Finding the strain along [100] under uniaxial stress that gives Fe3Co2Ni (Cmmm) a prescribed volume per atom

Calculations with PET-OMat-S in UPET 0.3.1 are used to determine the strain along [100] under uniaxial stress at which the volume per atom of Fe3Co2Ni (Cmmm) equals 11.36 Å³, within 0.01 Å³. The settings at which a calculation may be performed are restricted to -3, -1.5, 0, +1.5 and +3 %.

At 0 %, the calculation yields 11.45 Å³. The next setting is fixed by the observation that stretching a crystal usually gives it more volume. As the present value is too high, the run is made at -3 %. It gives 11.35 Å³.

The result agrees with the target within the tolerance, so the search is stopped after two runs. Interpolation between the calculated points places exactly 11.36 Å³ at roughly -2.70 %.